**Matching a wanted ionisation energy within single layers**

Which of 15 single layers has an ionisation energy of 6.25 eV, within 0.07 eV? The ionisation energy is calculated with HSE06 in VASP, one candidate at a time. These calculations start from structures relaxed beforehand with PBE+D3(BJ). The following table lists the band gap of the candidates. All values come from earlier calculations.

| candidate | band gap (eV) |
|---|---|
| WMoSe4 | 2.077 |
| TaVO5 | 3.422 |
| HfS2 | 2.029 |
| MgSbSe3 | 1.897 |
| ZrBrN | 2.640 |
| TiS2 | 0.579 |
| GaCuBr4 | 1.742 |
| ZrHfS4 | 1.906 |
| ZrS2 | 1.917 |
| Bi2Sb2Te3Se3 | 1.075 |
| WMo2S6 | 2.212 |
| Sb2Te2O | 1.389 |
| SnS2 | 2.411 |
| Bi2TeSe2 | 1.367 |
| NbIBrO | 1.882 |

Among single layers, earlier results link a larger band gap to a higher ionisation energy in most cases. This guides the search.

First comes SnS2. Its result is 7.36 eV.

The value exceeds the target. A smaller band gap is called for. GaCuBr4 has 1.742 eV and gives 6.25 eV.

This is the crystal that was sought.